### Screening of crystals that contain tantalum for a prescribed minimum direct gap

Objective: identify which of 12 crystals that contain tantalum has a minimum direct gap of 2.091 eV, within 0.100 eV. The minimum direct gap is calculated for one candidate at a time with PBEsol in Quantum ESPRESSO 7.5.

The volume per atom of each candidate, known from earlier calculations, is listed below.

| candidate | structure | volume per atom (Å³) |
|---|---|---|
| NaLiTa2O6 | Fm-3m | 12.2 |
| LiTaO3 | R-3 | 11.1 |
| TaNbAg2O6 | Amm2 | 16.7 |
| YTaO4 | P2/c | 12.1 |
| LiTaNbAgO6 | R3 | 11.4 |
| Ta3VO10 | Amm2 | 16.3 |
| Ba2TaAlO6 | Fm-3m | 12.5 |
| TaFeSb | half-Heusler | 17.0 |
| Li2TaNbO6 | C2 | 11.9 |
| Ta2ZnO6 | P4_2/mnm | 11.4 |
| Li2TaVO6 | R3 | 9.9 |
| BaTa2Bi2O9 | I4/mmm | 13.5 |

The choice is guided by earlier results for crystals that contain tantalum: in these, the minimum direct gap is mostly smaller where the volume per atom is larger.

1. Candidate 1: TaNbAg2O6. Calculated minimum direct gap: 1.511 eV.
2. Below target. Selecting a smaller volume per atom: Ta3VO10, volume per atom 16.3 Å³, result 2.023 eV.

The result agrees with the target of 2.091 eV within the tolerance. This crystal is therefore the one sought, found after two runs.